Among 13 crystals of two elements, one with a minimum optical phonon frequency of 52.53 cm⁻¹ is wanted. Results within 10.00 cm⁻¹ count as a match. The minimum optical phonon frequency comes from PET-OMAD-S calculations in UPET, done for one candidate after another. The table below lists the bulk modulus of each candidate. These values come from earlier calculations.

| candidate | structure | bulk modulus (GPa) |
|---|---|---|
| ZnSe | wurtzite | 64.2 |
| ZrS | WC type | 140.8 |
| Ta3C2 | R3m | 247.9 |
| MoC | WC type | 323.6 |
| Ag2Sb | R-3m | 83.3 |
| Ni3Ge | Cu3Au type | 208.2 |
| Ga2S3 | Cc | 32.5 |
| Ga2S3 | R-3c | 90.7 |
| NiCu3 | P-6m2 | 167.7 |
| GaAs | NiAs type | 75.9 |
| CaCu5 | P6/mmm | 98.3 |
| CuRu | R-3m | 224.7 |
| CuIr | WC type | 250.2 |

Among crystals of two elements, a higher bulk modulus mostly goes with a higher minimum optical phonon frequency. This is known from earlier results. It helps us choose the next candidate. For the first run, I chose Ni3Ge. Its calculated minimum optical phonon frequency is 172.97 cm⁻¹. Since the value is too high, the search moves to a lower bulk modulus. The next candidate is ZrS, with 140.8 GPa. It gives 320.82 cm⁻¹. With ZrS, the search moved in the wrong direction. This goes against the rule of thumb. Other things besides the bulk modulus must matter. The next step follows. Since the value is too high, the search moves to a lower bulk modulus. The next candidate is ZnSe, with 64.2 GPa. It gives 54.42 cm⁻¹. This crystal meets the target. No further candidates need to be checked.